We want to find the strain along [001] under uniaxial stress that brings the mean nearest-neighbour distance of MnFeNi (I4mm) to 2.530 Å, give or take 0.001 Å, using MEAM in LAMMPS 22 Jul 2025. Runs can be done at 0, +0.75, +1.5 and +2.25 %, but not at any setting in between or beyond.

At 0 %, the first result is 2.535 Å. Starting at one end of the range gave a value above what we want. From here the search can only go one way, so we try +1.5 %. The result is 2.523 Å. A straight line through the last two runs reaches the target at about +0.63 %. The nearest available setting is +0.75 %, which gives 2.530 Å. This lies within the tolerance, and we stop here after three runs.